Among 9 crystals that contain copper, one is sought whose mean nearest-neighbour distance is 2.5793 Å, within 0.0200 Å. Each candidate is calculated in turn, using r2SCAN in VASP 6.6.1.

The following table gives the mean atomic mass of every candidate. This property is known in advance.

| candidate | mean atomic mass (u) |
|---|---|
| ZnCu2GeSe2S2 (Pmn2_1) | 60.9 |
| Cu5Mo (P6_322) | 68.9 |
| CuAg (P4/nmm) | 85.7 |
| CuRh2S4 (spinel) | 56.8 |
| LaYCu2O4 (P2/m) | 52.4 |
| GaCdCuO3 (P3m1) | 48.9 |
| ZnCuSe2 (R3m) | 71.7 |
| LiCu3O2 (Pn-3m) | 38.3 |
| CuGeP2 (Ama2) | 49.5 |

Earlier results for crystals that contain copper show that those with a higher mean atomic mass mostly have a larger mean nearest-neighbour distance. This guides the choice. The search begins with CuGeP2, which gives 2.2624 Å. Since this is too low, ZnCuSe2 is chosen next. Its mean atomic mass, 71.7 u, is higher. It gives 2.3959 Å. This is too low. So the next candidate should have a higher mean atomic mass. It is CuAg, with a mean atomic mass of 85.7 u. It gives 2.5864 Å. This is the crystal that was looked for. The search ends here.